Which share of Mo replaced by W brings the density of MoN (P6_3/mmc) to 13.7 g/cm³, give or take 0.4 g/cm³? The calculations below, done with r2SCAN in the unnamed code, settle it. The available runs are at 0, 12.5, 62.5, 87.5 and 100 %, and computing at any other setting was not possible.

The first run, at 0 %, gives 9.1 g/cm³. With the first run at the end of the range already too low, the search could only move one way. Running 12.5 % gave 10.0 g/cm³. A straight line through the last two runs reaches the target at about 64 %. The nearest available setting is 62.5 %, which gives 13.6 g/cm³. Close enough: the result is within tolerance, and three runs were needed in total.